### Identifying a crystal with a set formation energy among crystals that contain aluminium

Among 12 crystals that contain aluminium, we search for one with a formation energy of -0.170 eV/atom within 0.040 eV/atom. Candidates are computed one by one using PBEsol in VASP.

From earlier calculations, the volume per atom of every candidate is already known and is given in the following table.

| candidate | volume per atom (Å³) |
|---|---|
| AlCuSe2 (R-3m) | 21.701 |
| AlGa4InP6 (Cm) | 20.977 |
| Ti2AlPt (I4/mmm) | 15.177 |
| AlCo4SiO8 (F-43m) | 9.531 |
| AlInCu (Fmmm) | 16.906 |
| Y2Al3In3N8 (R-3m) | 11.409 |
| AlGa2InSb3As (Pm) | 28.619 |
| Al6AsN5 (Cm) | 12.003 |
| Al4Te3 (R-3m) | 23.770 |
| AlIn3P4 (Pmmm) | 19.845 |
| Sc2Al2GaP5 (Imm2) | 22.169 |
| MnAl5Co2PtIr (Pm) | 12.442 |

The choice of candidates relies on a trend from earlier results for crystals that contain aluminium: a larger volume per atom mostly goes with a higher formation energy.

1. The calculation for Sc2Al2GaP5 comes first and returns -0.636 eV/atom.
2. Since the value is too low, AlGa2InSb3As is tried next, having a larger volume per atom of 28.619 Å³. It yields -0.103 eV/atom.
3. Since the value is too high, Al4Te3 is tried next, having a smaller volume per atom of 23.770 Å³. It yields -0.116 eV/atom.

Combining the completed calculations with the search criterion places the volume per atom of the sought crystal between 22.169 Å³ and 23.770 Å³. None of the untested candidates lies within this window. Among the crystals computed so far, Al4Te3 came closest, with -0.116 eV/atom.